The task is to find the pressure at which Ti6TaVC4 (Cm) has a lattice parameter a of 10.37 Å, to within 0.01 Å. Calculations with r2SCAN, run in the unnamed code, are used for this. The admissible settings are 0, 3, 6 and 9 GPa, and no values between them are computed.

We begin at 0 GPa, which yields 10.47 Å.

So far the value is too high. It is known that pressure usually shortens the lattice parameters. The search therefore moves to 6 GPa, with the result 10.37 Å.

The target is reached within the tolerance after two runs, and the search ends here.